Calculations with VASP at the PBEsol level are used to find the strain along [010] under uniaxial stress at which W4Mo3 (Fmm2) has a density of 15.461 g/cm³ ± 0.010 g/cm³. The data set contains runs at -2, -1, 0, +1 and +2 % and at no other settings.

At -1 %, the first calculation yields 15.646 g/cm³. Value so far: too high. Physically, stretching a crystal usually lowers its density. The search therefore moves to +1 %, with the result 15.523 g/cm³. The last two runs, joined by a straight line, give an estimate of +2.0 %. At +2 %, the nearest setting available, the result is 15.456 g/cm³. The result matches 15.461 g/cm³ within the tolerance. The search ends after three runs.

Each run is given below, in the sequence in which it was carried out.

```
strain (%)  density (g/cm³)
-1                   15.646
1                    15.523
2                    15.456
```